For Si (diamond), we look for the biaxial strain in the (111) plane that gives a density of 2.21 g/cm³, to within 0.01 g/cm³. Each run is an r2SCAN calculation in VASP 6.6.1. Only the settings 0, +1.5, +3 and +4.5 % are open to calculation, and no values in between can be tried.

The search opens with a run at 0 %, which gives 2.32 g/cm³.

So far the value is too high. Physics gives a clear hint here: stretching a crystal usually lowers its density. Following that hint, we move to +3 % and obtain 2.21 g/cm³.

This meets the tolerance, and no further runs are needed.